The aim is a volume per atom of 32.1 Å³ (tolerance 0.1 Å³) for AlGa3InSb5 (Imm2), to be reached by adjusting the biaxial strain in the (001) plane. All runs are carried out with VASP at the PBE level. Calculations are available only at the settings -2.4, -1.2, 0, +1.2 and +2.4 %.

The first run, at 0 %, gives 31.3 Å³. A value that is too low has been obtained up to this point. Given that stretching a crystal usually gives it more volume, the next run is made at +1.2 %. The result is 31.7 Å³.

On a straight line through the last two results the target lies near +2.4 %. This is approximated by +2.4 %, which gives 32.1 Å³. The tolerance is met, and no further runs are needed. In all, three runs were made.